Searching crystals of space group I-4 for one with the wanted formation energy

The question was which of 10 crystals of space group I-4 has a formation energy of −0.854 eV/atom, to within 0.030 eV/atom. I calculated the formation energy for one candidate at a time with r2SCAN in the unnamed code.

The table below gives the volume per atom for each candidate, taken from earlier calculations.

```
candidate   volume per atom (Å³)
In2CuAgS4                 22.835
SrCdSn2P4                 28.049
Al5AsN4                   12.243
HfGe2SnO8                 10.341
CaCdSn2P4                 27.251
MoSnS4                    29.017
Al4GaAs5                  22.862
MnGaInTe4                 33.426
MgCdSn2P4                 25.256
TiZnCuAgS4                20.219
```

Within crystals of space group I-4, earlier results point to a higher formation energy for those with a larger volume per atom in most cases, so I used that as a guide.

HfGe2SnO8 was calculated first and gave a formation energy of −2.277 eV/atom.

Being below the target, this pointed towards a larger volume per atom, so I took CaCdSn2P4 next, with a volume per atom of 27.251 Å³, and got −0.352 eV/atom.

Drawing a straight line through the two latest results gives about 22.841 Å³ for the volume per atom. In2CuAgS4, at 22.835 Å³, is the nearest of the remaining crystals, and its result was −0.621 eV/atom.

Fitting a straight line to the last two results gives a volume per atom of 19.010 Å³ or so for the target. Among the rest, TiZnCuAgS4 is closest at 20.219 Å³, and its value came to −0.873 eV/atom.

This crystal fits the target, so no further candidates needed checking.